We want the biaxial strain in the (10-10) plane at which C (P6_3/mmc) has a band gap of 7.20 eV, give or take 0.01 eV. The runs below use non-SCC DFTB in DFTB+ 25.1. The choice is limited to -4.5, -3, -1.5 and 0 %, so any answer has to be one of those.

I started at 0 %, which gives 7.50 eV. Too high on the first try, and that try was already at one end of the range. So the remaining candidates all lie on one side, and the next run uses -1.5 %, giving 7.43 eV.

The last step helped but fell short, so the next run goes further, to -3 %. The result is 7.33 eV. A straight line through the last two runs reaches the target at about -5.0 %. The nearest available setting is -4.5 %, which gives 7.20 eV. That is within the tolerance, so the search stops here.

Here is the full list of runs, in the order I ran them:

| strain (%) | band gap (eV) |
|---|---|
| 0 | 7.50 |
| -1.5 | 7.43 |
| -3 | 7.33 |
| -4.5 | 7.20 |